Using PBEsol in VASP, we calculate the density of 8 crystals of four elements in sequence until one reaches 4.738 g/cm³ within 0.200 g/cm³.

For all candidates, the mean atomic mass is available beforehand:

<table>
<tr><th>candidate</th><th>structure</th><th>mean atomic mass (u)</th></tr>
<tr><td>Al3CuIrMo3</td><td>P3m1</td><td>78</td></tr>
<tr><td>ZrHfVS6</td><td>P3m1</td><td>57</td></tr>
<tr><td>CsNaI2O8</td><td>R-3m</td><td>45</td></tr>
<tr><td>Ga3CuP2S2</td><td>P-4m2</td><td>50</td></tr>
<tr><td>Al2InAsP2</td><td>P3m1</td><td>51</td></tr>
<tr><td>Si3GeSnC3</td><td>Cm</td><td>39</td></tr>
<tr><td>TaNbSbAs</td><td>Cm</td><td>118</td></tr>
<tr><td>ZrNb2IrSi4</td><td>Pm</td><td>73</td></tr>
</table>

Earlier results for crystals of four elements show that a higher mean atomic mass mostly goes with a higher density, which guides the choice of candidates.

We start with Al2InAsP2, which gives 3.707 g/cm³. Since the value lies below the target, we choose ZrHfVS6, a crystal with a higher mean atomic mass (57 u). It returns 4.933 g/cm³. This is the crystal sought, and the search ends after two runs.